The pressure is sought at which the change in volume per atom of Si6GeSn (P-42m) comes to -1.27 % (tolerance 0.09 %). Method: PBE in the unnamed code. Runs are possible only at 0.5, 1, 1.5 and 2 GPa.

First, at 0.5 GPa, the result is -0.65 %. With the extreme setting the value is too high, which leaves settings on one side only. 1.5 GPa comes next and gives -1.89 %.

A linear estimate puts the target at about 1.00 GPa, so 1 GPa is next and gives -1.28 %. This is within the tolerance of the target, so the search ends.